The search covers 11 crystals that contain germanium, looking for a band gap of 5.722 eV within 0.100 eV, and each candidate is calculated individually with GLLB-SC in GPAW. These calculations start from structures that had already been relaxed with PBEsol. Each candidate comes with a known mean atomic mass, listed here.

```json
[
  {"candidate": "Zr3Si2GeN8", "structure": "Pm", "mean atomic mass (u)": 37},
  {"candidate": "CdGePbSe4", "structure": "I-4", "mean atomic mass (u)": 101},
  {"candidate": "GeSiC2", "structure": "Cm", "mean atomic mass (u)": 31},
  {"candidate": "Si2GeN4", "structure": "Pm", "mean atomic mass (u)": 26},
  {"candidate": "HfSi3GeSnN8", "structure": "Pm", "mean atomic mass (u)": 40},
  {"candidate": "Ge4Te3S", "structure": "Pm", "mean atomic mass (u)": 88},
  {"candidate": "Si3Ge", "structure": "C2/m", "mean atomic mass (u)": 39},
  {"candidate": "Sr3GeTe", "structure": "P3m1", "mean atomic mass (u)": 93},
  {"candidate": "ZrGe2N4", "structure": "R3m", "mean atomic mass (u)": 42},
  {"candidate": "Si5Ge", "structure": "P3m1", "mean atomic mass (u)": 36},
  {"candidate": "Ge2TeSe", "structure": "R-3m", "mean atomic mass (u)": 88}
]
```

Earlier results for crystals that contain germanium show that those with a higher mean atomic mass mostly have a smaller band gap, which helps guide the choice of the next candidate. The first candidate is CdGePbSe4, and its band gap comes out at 2.263 eV. The value falls short, so the next choice is ZrGe2N4, whose mean atomic mass of 42 u is lower. Its result is 1.987 eV. For ZrGe2N4 the value went the wrong way despite the rule of thumb, which shows that the mean atomic mass alone does not decide the outcome. Even so, the search goes on. As the result lies below the target, the search continues with Si2GeN4, where the mean atomic mass is lower at 26 u, and obtains 5.729 eV. This is the one we were after, which ends the search after three runs.